Target: a band gap of 1.4 eV for ZnSnO3 (R-3), within 0.1 eV. The setting to vary is the thickness of a film with (0001) faces. All runs use PBEsol in CP2K. The geometries were not relaxed in these runs. They had been relaxed with PBE before. The search is limited to 4.8, 9.5, 14.3 and 19.1 Å. Runs cannot be made at any other setting.

The opening run uses 4.8 Å. It yields 2.4 eV. No setting lies past the one used first. That first value was too high. The search can therefore move in one direction only. It moves to 14.3 Å, which gives 1.6 eV. The change helped but was not enough. A run further on, at 19.1 Å, gives 1.4 eV. The result meets the target of 1.4 eV within the tolerance. The search stops after three runs.

All runs are collected below. The order is the order of calculation.

```
thickness (Å),band gap (eV)
4.8,2.4
14.3,1.6
19.1,1.4
```